Setting the share of F replaced by H for a target refractive index at 589 nm in CaF2 (fluorite)

We look for the share of F replaced by H that gives CaF2 (fluorite) a refractive index at 589 nm of 1.62, within 0.02, using r2SCAN+rVV10 calculations in VASP. The structures themselves come from an earlier relaxation with HSE06. The available runs cover 0, 37.5, 50, 87.5 and 100 % and nothing in between.

The first run, at 0 %, gives 1.48. With the first run at an extreme setting already falling short, the search can move in one direction only. It continues with 50 % and obtains 1.68.

A linear estimate from the last two results points to about 35 %. We run the nearest available setting, 37.5 %, and get 1.63. This result falls inside the tolerance, and the search stops here.